This section looks for the share of Hf replaced by Zr that gives HfWN2 (P-6) an elastic constant C44 of 155.09 GPa, within 0.40 GPa. All runs use PET-OMat-S in UPET. Calculations are available only at 0, 33.3, 66.7 and 100 %.

The search starts at 100 %. The result is 154.22 GPa.

A value that is too low came from the first run. That run used a setting at the end of the range. The remaining candidates all lie on one side. 66.7 % comes next. The result is 155.24 GPa.

This value is close enough to the target. The search is complete.